**Tuning the density of Cs2BrCl (P4mm) by biaxial strain in the (001) plane**

This experiment determines, with PBE in GPAW, the biaxial strain in the (001) plane at which Cs2BrCl (P4mm) has a density within 0.01 g/cm³ of 4.02 g/cm³. The protocol allows calculations at -1.5, -1, -0.5 and 0 % and at no intermediate or further settings.

Starting at -1 %, the calculation yields 4.06 g/cm³. At this stage the result is too high, and stretching a crystal usually lowers its density. Setting 0 % is therefore run next. It gives 3.99 g/cm³.

A straight line through the last two runs reaches the target at about -0.43 %. The nearest available setting is -0.5 %, which gives 4.03 g/cm³. The value is within the tolerance, which ends the search after three runs.